Runs in Quantum ESPRESSO with PBEsol are used to find the pressure at which the density of Cd5TeSe2S2 (I-4m2) comes to 5.518 g/cm³, to within 0.010 g/cm³. Calculations are limited to 0, 0.5, 1 and 2 GPa.

A first run is made at 2 GPa. It gives 5.607 g/cm³. So far the result is too high. It is known that pressure raises the density. The search therefore moves to 0.5 GPa, which gives 5.466 g/cm³. Drawing a straight line through the last two results puts the target near 1.05 GPa. At 1 GPa, the nearest available, the value is 5.514 g/cm³. That is within the tolerance, so the search ends here.